# Matching a target band gap within a set of crystals of space group Pmn2_1

The question here is which of 8 crystals of space group Pmn2_1 has a band gap of 1.39 eV to within 0.06 eV. We calculate the band gap candidate by candidate with rVV10, using VASP 6.6.1.

We start from the mean nearest-neighbour distance values of the candidates, which earlier calculations have already provided.

| candidate | mean nearest-neighbour distance (Å) |
|---|---|
| Pd2GeSn | 2.63 |
| GeSnO2 | 2.04 |
| SnO | 2.17 |
| GeSnSe2 | 2.72 |
| GeSnS2 | 2.58 |
| Sn2SeS | 2.75 |
| WTe2 | 2.80 |
| GeSnTe2 | 2.92 |

Earlier work on crystals of space group Pmn2_1 shows that their mean nearest-neighbour distance and band gap mostly move in opposite directions: a larger mean nearest-neighbour distance tends to mean a smaller band gap. This informs our choice.

For WTe2, the first candidate, we obtain 0.00 eV. Since the value is too low, the next candidate should have a smaller mean nearest-neighbour distance. We chose GeSnO2, with 2.04 Å, and found 1.43 eV. This is close enough to 1.39 eV to satisfy the tolerance, and we take this crystal as the result.